### Searching crystals that contain aluminium for a target formation energy

We are looking among 12 crystals that contain aluminium for one with a formation energy of −0.485 eV/atom, give or take 0.030 eV/atom. Candidates are calculated one by one with PET-OMat-S in UPET. From earlier calculations, the candidates have the following values of mean nearest-neighbour distance:

| candidate | structure | mean nearest-neighbour distance (Å) |
|---|---|---|
| Al2CuAg | Heusler | 2.6886 |
| AlNiPt | I4mm | 2.4998 |
| AlNi | Pmmn | 2.4565 |
| Sc3AlGaN5 | Cm | 2.1316 |
| AlIn2Sb2As | I-4m2 | 2.7066 |
| ZrAl2Sn | Pmm2 | 2.9448 |
| Mn2Al4NiAg | Pmmm | 2.5949 |
| AlInB2N4 | Pm | 1.6235 |
| TiAlCN | P4/mmm | 2.1120 |
| AlGaInP3 | Cm | 2.4086 |
| Al4Ni5Cu | P4/mmm | 2.4787 |
| Al2In3As4N | R3m | 2.4386 |

Earlier work on crystals that contain aluminium gives a useful rule of thumb: larger mean nearest-neighbour distance, mostly higher formation energy. That is what steers the next pick.

Starting with Al2CuAg, we get a formation energy of −0.015 eV/atom. Too high. Next is Sc3AlGaN5, whose mean nearest-neighbour distance is smaller at 2.1316 Å, and it gives −1.377 eV/atom. Linear estimate from the last two results: a mean nearest-neighbour distance of about 2.4964 Å. Among the candidates left, AlNiPt is closest (2.4998 Å) and gives −0.641 eV/atom. A straight line through the last two results puts the target at a mean nearest-neighbour distance of about 2.5778 Å. Of the crystals left, Mn2Al4NiAg comes nearest, at 2.5949 Å, and it gives −0.295 eV/atom. That wraps up the search. Going by the results so far and the rule we used to guide it, the crystal we want should have a mean nearest-neighbour distance between 2.4998 Å and 2.5949 Å, but none of the untried candidates falls in that range. The closest result was AlNiPt's, at −0.641 eV/atom.